This part concerns Ti4VCN4 (R3m). Using MACE-MPA-0 calculations in MACE 0.3.16, I search for the strain along [0001] under uniaxial stress at which its volume per atom is 9.496 Å³, give or take 0.004 Å³. My runs are restricted to -1, -0.5, 0, +0.5 and +1 %.

I started at 0 %, which gives 9.478 Å³. The value so far was too low. Since stretching a crystal usually gives it more volume, I moved to +1 %, on the side this points to, and obtained 9.518 Å³. The linear estimate from the last two runs is about +0.45 %. At +0.5 %, the nearest setting I can use, the result is 9.498 Å³. With that, the target of 9.496 Å³ is met within the tolerance, after three runs in total.